I look for a mean nearest-neighbour distance of 2.75 Å, within 0.02 Å, among 13 crystals that contain zinc. The calculations are done with PET-OMat-S in UPET, one crystal at a time. Each candidate comes with a known mean atomic mass, given in this table.

\begin{tabular}{lrr}
\hline
candidate & structure & mean atomic mass (u) \\
\hline
ZnPt & P2\_13 & 130 \\
LiZn & Fd-3m & 36 \\
Na4ZnHg3As4 & I-42m & 88 \\
MnZnGe & P4/nmm & 64 \\
Zn6AsP3 & R-3m & 56 \\
ZnCu2GeSe4 & I-42m & 73 \\
MgZnTe2 & Cm & 86 \\
Zn2Cd2TeS3 & Pmm2 & 72 \\
Zn2TeS & Cm & 73 \\
MnZn6O8 & Fm-3m & 38 \\
Zn3HgS4 & P3m1 & 66 \\
ZnTlPt2 & P4/mmm & 165 \\
ZnSnTeSe & Pm & 98 \\
\hline
\end{tabular}

Earlier results for crystals that contain zinc show that those with a higher mean atomic mass mostly have a larger mean nearest-neighbour distance. I use this to guide my choice. I start with MnZn6O8, whose mean nearest-neighbour distance comes out at 2.06 Å. Too low, then. I move to ZnTlPt2, whose mean atomic mass is higher at 165 u, and get 2.76 Å. This is near enough to 2.75 Å, and I take this crystal as the one sought.